Our aim is to find the share of Se replaced by S at which MoSe2 (R3m) has a lattice parameter b of 3.18 Å, within 0.01 Å. To this end we carry out a series of LDA calculations in CP2K. We should keep in mind that runs are possible only at 0, 16.7, 66.7, 83.3 and 100 %.

At 0 %, the first calculation gives a value of 3.27 Å. A value that is too high at an end of the range tells us which way to go, since settings exist on one side only. The next step is 16.7 %, and this run gives 3.24 Å.

A straight line through the last two runs reaches the target at about 50 %. The nearest available setting is 66.7 %, which gives 3.18 Å. Since this is within the tolerance of the target, the search ends at this point.